At what share of Si replaced by Ga does the lattice parameter c of PdSi (Pnma) reach 6.287 Å, within 0.005 Å? Calculations with PET-MAD-S 1.6 in UPET answer this question. Only the settings 0, 6.25, 12.5 and 25 % can be computed.

The first run, at 6.25 %, gives 6.207 Å. The first result is too low. A second run at 12.5 % is needed to see the trend, and it gives 6.232 Å. A linear estimate from the last two runs puts the target near 26.2 %. We run at 25 %, the closest available setting, and obtain 6.288 Å. The tolerance is satisfied. The search therefore ends.

All of these runs are collected in the following table. They appear in the order in which they were carried out.

| share replaced (%) | c (Å) |
|---|---|
| 6.25 | 6.207 |
| 12.5 | 6.232 |
| 25 | 6.288 |